Tuning the mean nearest-neighbour distance of LaAgSO (P4/nmm) by varying the thickness of a film with (100) faces

To find the thickness of a film with (100) faces at which LaAgSO (P4/nmm) has a mean nearest-neighbour distance of 2.380 Å (within 0.004 Å), I ran r2SCAN calculations in the unnamed code. Runs are restricted to the following settings: 4.1, 8.2, 12.3 and 16.4 Å.

I started at 16.4 Å, which gives 2.467 Å.
The first result, taken at the outermost setting, exceeded the target. The search can only move one way from there, so 12.3 Å followed, giving 2.447 Å.
The last step went the right way but not far enough, so the next run is at 4.1 Å, further along. It gives 2.383 Å.
With this result inside the tolerance, the search is complete after three runs.